The search is for one of 10 crystals of space group Fd-3m with a volume per atom of 8.320 Å³, give or take 0.500 Å³. Each candidate is calculated in turn with MACE-MPA-0+D3(BJ) in MACE 0.3.16.

To guide the search, the mean atomic mass of each candidate is listed below:

| candidate | mean atomic mass (u) |
|---|---|
| Ca2Nb2O7 | 34.36 |
| Y2Hf2O7 | 58.80 |
| Ru2Bi2O7 | 66.55 |
| La2AsN | 91.69 |
| SnS2 | 60.94 |
| NaTaO3 | 50.39 |
| Ge3N4 | 39.13 |
| Si3N4 | 20.04 |
| Sn3N4 | 58.88 |
| Bi2O3 | 93.19 |

Among crystals of space group Fd-3m, a higher mean atomic mass has mostly gone together with a larger volume per atom in earlier results. That helps decide which candidate to try.

The search begins with SnS2, giving 22.730 Å³. The value lies above the target. A crystal with a lower mean atomic mass should help, so Si3N4 (20.04 u) is next, giving 8.359 Å³. So this is the crystal we set out to find, and it took two runs to get there.